Task: find the pressure that gave K2NbSbO6 (P4/mmm) a minimum direct gap of 1.354 eV, to within 0.050 eV. The calculations were done with PBEsol in GPAW 26.7.0. Calculations were limited to the settings 0, 5, 10, 15 and 20 GPa.

Starting at 20 GPa, we found 2.370 eV. With the first run at the end of the available range and its result too high, every remaining candidate lay on one side. We took 10 GPa next and obtained 1.960 eV. The linear estimate from the last two runs was about -4.8 GPa. The closest setting available was 0 GPa, and it gave 1.371 eV. This was within the tolerance of the target, and the search ended after three runs.